I tried to identify which of 11 films that contain bismuth has a minimum direct gap matching 1.34 eV within 0.10 eV. For this I ran PBEsol calculations in the unnamed plane-wave code, one candidate at a time.

The table below lists the mean nearest-neighbour distance of each candidate, taken from earlier calculations.

```
candidate         crystal structure    film  mean nearest-neighbour distance (Å)
SrBiIO2(100)                   Cmcm   5.9 Å                                2.434
LaBiTe2O(110)                P4/nmm   8.5 Å                                2.630
Sr2Ca2BiSbO(100)               I4mm   4.8 Å                                2.679
Bi2Sb2Te5S(010)                  Cm   8.5 Å                                2.750
GaInBiAs(11-20)                 R3m   4.4 Å                                2.537
Bi2SeO6(110)                   Ccce   5.3 Å                                1.874
Ga4CdBi4S(010)                  R3m   6.6 Å                                2.622
CdBiBrO2(010)                P2_1/m   8.4 Å                                2.240
Ge2BiSbTe5(010)                  Cm   6.1 Å                                2.756
In3BiS6(010)                 P2_1/m   7.7 Å                                2.479
GaBiO3(001)                    Pcca  14.9 Å                                1.904
```

For films that contain bismuth, earlier results suggest that the minimum direct gap is mostly smaller when the mean nearest-neighbour distance is larger. I used this rule to pick candidates.

I began the search with Bi2SeO6(110) and obtained 2.96 eV. This was too high, so I chose a crystal with a larger mean nearest-neighbour distance next: SrBiIO2(100), whose mean nearest-neighbour distance is 2.434 Å. It gave 2.63 eV. The value was too high. I therefore picked Ge2BiSbTe5(010), with a larger mean nearest-neighbour distance of 2.756 Å, and got 0.67 eV. A straight line through the last two results puts the target at a mean nearest-neighbour distance of about 2.646 Å. Of the candidates left, LaBiTe2O(110) (2.630 Å) comes nearest, and it gave 0.38 eV. For LaBiTe2O(110), the value went in the wrong direction, which shows that the mean nearest-neighbour distance alone does not decide the result. I kept on with the search. To bring the result up, I went to In3BiS6(010), which has a smaller mean nearest-neighbour distance (2.479 Å). Its result was 1.36 eV. I took this crystal as the answer, having made five runs.